### Crystals of space group C2/c screened for a given Young's modulus

We searched 14 crystals of space group C2/c for one with a Young's modulus of 325 GPa, within 10 GPa, calculating the Young's modulus of each candidate in turn with MACE-MPA-0 in MACE. Earlier calculations had given the volume per atom for every candidate. The values were as follows.

\begin{tabular}{lr}
\hline
candidate & volume per atom (Å³) \\
\hline
AlCo2Cu & 11.648 \\
FeH2SeO5 & 11.706 \\
Zn3As2O8 & 15.120 \\
Co2Ir & 12.191 \\
NiPd3 & 14.411 \\
Fe4B3 & 8.505 \\
Al2AuBi2 & 24.517 \\
BaNaCuO2 & 17.943 \\
PtP2 & 16.980 \\
CuAg2O3 & 13.546 \\
SiGe2SnO8 & 9.937 \\
Li3Ni2SbO6 & 9.976 \\
HfSi2O6 & 12.957 \\
Hf2CrN3 & 10.752 \\
\hline
\end{tabular}

Previous results for crystals of space group C2/c pointed to a lower Young's modulus in those with a larger volume per atom, and this served as the guide for the search.

The first candidate was Hf2CrN3, whose Young's modulus came out at 253 GPa. That was too low, so a crystal with a smaller volume per atom came next: Fe4B3, whose volume per atom was 8.505 Å³. It gave 343 GPa. Drawing a straight line through the last two results gave a volume per atom of about 8.954 Å³ for the target. We chose SiGe2SnO8, whose volume per atom of 9.937 Å³ was nearest among those left, and obtained 320 GPa. With this result close enough to 325 GPa, the search among the crystals was complete.